Which of 10 crystals of space group R-3m has a longitudinal speed of sound of 7.738 km/s, within 0.100 km/s? We calculate the longitudinal speed of sound for one candidate at a time, using MACE-MPA-0 in MACE.

Earlier calculations give the mean nearest-neighbour distance of each candidate. The table below lists these values.

| candidate | mean nearest-neighbour distance (Å) |
|---|---|
| TiTaB2 | 2.273 |
| Co2NiRh | 2.528 |
| Sc4VN5 | 2.187 |
| Hf8B3NO4 | 2.298 |
| Sc5In2N7 | 2.274 |
| V5CN4 | 2.029 |
| NaLi3Nb4N8 | 2.179 |
| TiAl3Co3Mo | 2.581 |
| CaMgS2 | 2.699 |
| FeNi2Pt2 | 2.558 |

A trend from earlier results guides the choice. Among crystals of space group R-3m, those whose mean nearest-neighbour distance is larger mostly have a longitudinal speed of sound that is lower.

The search opens with Co2NiRh, whose longitudinal speed of sound turns out to be 6.015 km/s. The value is below the target. We therefore choose Sc5In2N7, which has a smaller mean nearest-neighbour distance of 2.274 Å, and obtain 7.769 km/s. That is close enough to 7.738 km/s, and the search ends with this crystal.